The task in this exercise is to find the share of P replaced by As that brings the lattice parameter a of Fe2P (P-62m) to 6.0646 Å, to within 0.0100 Å, using PBE as implemented in VASP 6.6.1. Calculations are available only at the following settings: 0, 33.3, 66.7 and 100 %.

A first calculation at 33.3 % returns 5.9455 Å. This is too low. With one point we cannot tell which way to go, so a second run is made at 0 %. It gives 5.8040 Å. Next, a straight line through the two latest points suggests about 61 %. The nearest available choice, 66.7 %, yields 5.9681 Å. Moving further in the same direction, to 100 %, we obtain 6.0639 Å. Here the result meets the target within the tolerance, and the search is complete after four runs.